Which of 10 crystals of space group Pmm2 has a shear modulus of 73.8 GPa, to within 2.0 GPa? We calculate the shear modulus with PET-OMat-S in UPET 0.3.1, one candidate at a time.

The volume per atom of each candidate is known from earlier calculations and is listed below.

| candidate | volume per atom (Å³) |
|---|---|
| Si2GeSn | 24.7 |
| MgZnFeNi | 13.6 |
| In4BiSbP2 | 32.1 |
| NiCu2Ag3Sn2 | 16.7 |
| TiAlCu6 | 12.6 |
| Co3CuAg2Sn2 | 15.3 |
| Ti3WSi4 | 14.9 |
| Fe3Ni4Pd2Pt3 | 13.1 |
| Al5InAs4P2 | 23.5 |
| Mn2Ni3Pd2Pt | 13.2 |

We let earlier results for crystals of space group Pmm2 guide the choice. In those, a larger volume per atom mostly came with a lower shear modulus.

First we calculate NiCu2Ag3Sn2 and find 24.8 GPa. We fall short of the target, so the next candidate is Fe3Ni4Pd2Pt3, with a smaller volume per atom of 13.1 Å³. Its result is 82.7 GPa. A straight line through the last two results puts the target at a volume per atom of about 13.7 Å³. Among the crystals left, MgZnFeNi comes nearest, with 13.6 Å³, and it gives 37.0 GPa. Since we are below the target, we choose a crystal with a smaller volume per atom. Mn2Ni3Pd2Pt, at 13.2 Å³, gives 75.1 GPa. This is the crystal we were looking for, and the search ends here after four runs.